Search over 11 crystals with the bcc structure for a Fermi velocity of 3.1 ×10⁵ m/s, within 0.4 ×10⁵ m/s. Method: optB86b-vdW. Program: VASP. One candidate per run. Earlier calculations give the volume per atom of each candidate:

| candidate | volume per atom (Å³) |
|---|---|
| Ni | 10.7 |
| Ru | 14.0 |
| Fe | 11.0 |
| Ba | 58.4 |
| Pd | 15.0 |
| Au | 17.5 |
| Na | 36.5 |
| Ag | 17.2 |
| Co | 10.7 |
| Hf | 21.6 |
| In | 26.8 |

In earlier data on crystals with the bcc structure, candidates whose volume per atom is larger mostly also have a Fermi velocity that is higher. The next pick relies on this.

Ru is calculated first. It gives 3.7 ×10⁵ m/s.

This is too high. The next candidate is Fe, whose volume per atom is smaller, at 11.0 Å³. It gives 4.1 ×10⁵ m/s.

For Fe, the value moved the wrong way. The volume per atom is not the only factor. The search goes on. We need to come down, so we try a smaller volume per atom: Ni at 10.7 Å³, which gives 2.7 ×10⁵ m/s.

This crystal meets the target. Done.